At what share of Pt replaced by Al does the bulk modulus of ThPt3 (P6_3/mmc) reach 118.56 GPa, within 5.00 GPa? Calculations with PBEsol in the unnamed code answer this. Only 0, 66.7, 83.3 and 100 % are open to calculation.

The first setting tried is 83.3 %. It yields 101.68 GPa.
This is too low. With a single run the direction is unknown, so we test 66.7 % and get 118.00 GPa.
This meets the target, 118.56 GPa, within the tolerance. The search took two runs.